On locating a prescribed band gap among crystals with the antifluorite structure

The aim is to identify, among 8 crystals with the antifluorite structure, one with a band gap of 3.5 eV within 0.1 eV. The candidates are calculated one after the other with G0W0@LDA in ABINIT. The geometries had been obtained in advance by relaxation with PBE.

For all candidates the mean atomic mass is known in advance. The values are given in the following table.

```
candidate  mean atomic mass (u)
Li2Te                     47.16
Cs2Te                    131.14
K2Te                      68.60
Na2Te                     57.86
Rb2S                      67.67
Li2S                      15.31
Na2S                      26.01
Na2O                      20.66
```

For crystals with the antifluorite structure, a higher mean atomic mass has mostly been found to go with a smaller band gap in earlier results, and the choice of the next candidate is guided accordingly.

As the first candidate, Cs2Te is taken. Its band gap comes out as 3.0 eV. To raise the result, a crystal with a lower mean atomic mass is required, and K2Te, with 68.60 u, is selected. It gives 3.5 eV. The target is met by K2Te, for which 3.5 eV is obtained. In all, two runs were required.